## Adjusting biaxial strain in the (100) plane to reach a chosen volume per atom in Al3BAs4 (Amm2)

This search varies the biaxial strain in the (100) plane for Al3BAs4 (Amm2). The target volume per atom is 19.478 Å³, within 0.050 Å³. Each run is a calculation with GFN1-xTB in tblite. Calculations can be done at -1.5, 0, +1.5 and +3 % and at no other setting.

Run 1 is at +3 %. It gives 20.233 Å³.

Result so far: too high. From physics, stretching a crystal usually gives it more volume. The search therefore continues with 0 %, which gives 19.456 Å³.

This is close enough. The search stops.